**Dependence of the minimum direct gap of BaS (rock salt) on thickness of a film with (001) faces**

At which thickness of a film with (001) faces does BaS (rock salt) attain a minimum direct gap of 2.215 eV, to within 0.005 eV? This was determined from PBE calculations performed with FLEUR. Calculations are available only at the following settings: 9.6, 12.9, 16.1 and 19.3 Å.

An initial calculation at 12.9 Å yields 2.168 eV. As the result lies below the target and a single run does not indicate which way to proceed, we tried 16.1 Å, which gives 2.132 eV. The last step went in the wrong direction, so the next run was made on the other side, at 9.6 Å. It gives 2.213 eV. This agrees with the target of 2.215 eV within the tolerance, and the search ends after three runs.